Goal: find the biaxial strain in its plane that brings the mean nearest-neighbour distance of InS (single layer) to 2.527 Å within 0.001 Å, using PBEsol calculations in GPAW. Runs are available only at -1.5, -0.75, 0, +0.75 and +1.5 %.

The first run, at 0 %, gives 2.514 Å. It is known that stretching a crystal usually moves its atoms apart. The value I have is too low, so I stepped to +0.75 % on the appropriate side and obtained 2.520 Å. The straight line through the last two results meets the target at about +1.62 %. At +1.5 %, the closest setting, the result is 2.527 Å. This is close enough to the target of 2.527 Å, and the search ends after three runs.